The question to be answered is which of 10 crystals of space group P4/mmm has a maximum zone-centre phonon frequency without LO shift of 91.82 cm⁻¹, within 10.00 cm⁻¹. The maximum zone-centre phonon frequency without LO shift is calculated for one candidate at a time with PBEsol in GPAW.

The table below lists the volume per atom of the candidates, taken from earlier calculations.

| candidate | volume per atom (Å³) |
|---|---|
| Sn2SeS | 24.98 |
| NaAgCl2 | 20.76 |
| Cu3Ru | 12.00 |
| HfTiB2 | 12.68 |
| Zr2CuPt | 17.45 |
| Al2Pt | 17.46 |
| CoNiSi2 | 10.73 |
| Al2Ir | 16.91 |
| NbV3 | 14.21 |
| Tl2SnPbI6 | 45.91 |

Earlier results for crystals of space group P4/mmm show a tendency for a larger volume per atom to go with a lower maximum zone-centre phonon frequency without LO shift, and this tendency guides the search. The first candidate chosen is Zr2CuPt. Its maximum zone-centre phonon frequency without LO shift is calculated as 224.88 cm⁻¹. This is too high, so a crystal with a larger volume per atom is taken next: Sn2SeS, whose volume per atom is 24.98 Å³. It gives 94.89 cm⁻¹. This crystal meets the target within the tolerance, and no further candidates are examined after two runs.